# Finding the biaxial strain in the (100) plane that gives HfTi3O8 (C2/m) a set strain normal to the plane

Find, with PBEsol in VASP, the biaxial strain in the (100) plane that gives HfTi3O8 (C2/m) a strain normal to the plane of -2.713 % within 0.300 %. Runs are possible only at -2, -1, +1 and +2 %.

Start at -1 %, which gives 1.293 %. Because a crystal that is stretched in a plane usually gets thinner across it, a value that is too high calls for +1 %. Result: -1.288 %. A linear estimate puts the target at about +2.1 %, so +2 % is next and gives -2.506 %. This matches -2.713 % within the tolerance. The search ends after three runs.